The aim is to find the strain along [001] under uniaxial stress at which the density of TaNbN2 (Imm2) reaches 11.660 g/cm³, within 0.010 g/cm³. This is determined by a series of AM05 calculations in VASP. Calculations are available only at the following settings: 0, +1, +2 and +3 %.

Starting at 0 %, one obtains 11.717 g/cm³.

The result up to this point is too high. Given that stretching a crystal usually lowers its density, the setting +1 % is examined next. It gives 11.653 g/cm³.

With this result inside the tolerance, the search is complete after two runs.